# Choice of biaxial strain in the (010) plane to reach a specified volume per atom for Mg2InAu (Pmm2)

This section determines, by PET-OMat-S calculations in UPET 0.3.1, the biaxial strain in the (010) plane that brings the volume per atom of Mg2InAu (Pmm2) to 20.48 Å³ with a tolerance of 0.05 Å³. Calculations can be run only at the following settings: -2, -1, 0, +1 and +2 %.

Starting at +1 % yields 21.27 Å³. The value so far is too high. Since stretching a crystal usually gives it more volume, the next setting lies on the side this indicates, and -1 % gives 20.72 Å³. Fitting a straight line to the last two results puts the target at roughly -1.9 %. The closest setting that can be used is -2 %, and it gives 20.48 Å³. The target is reached to within tolerance, and the search ends.